Among 10 crystals of space group Pm-3m, we look for one with a minimum direct gap of 2.8 eV within 0.1 eV, calculating the minimum direct gap with r2SCAN in Quantum ESPRESSO 7.5 for one candidate at a time. The calculations start from crystal structures relaxed with PBEsol. We start from the known mean atomic mass of the candidates, listed below.

| candidate | mean atomic mass (u) |
|---|---|
| Mg3NF3 | 21 |
| CsRb3H4 | 49 |
| Ca3PF3 | 30 |
| Mg3PCl3 | 30 |
| Ba3PN | 91 |
| Sr3PN | 62 |
| Ca3PCl3 | 37 |
| Sr3NCl3 | 55 |
| Sr3PCl3 | 57 |
| Ca3PH3 | 22 |

Among crystals of space group Pm-3m, a higher mean atomic mass mostly goes with a smaller minimum direct gap, according to earlier results. The search uses this to pick the next candidate. The search starts at Sr3NCl3, whose minimum direct gap is 1.5 eV. The result is too low. A lower mean atomic mass points to Ca3PF3, with 30 u, and the calculation gives 2.7 eV. This crystal meets the target of 2.8 eV, and the search stops.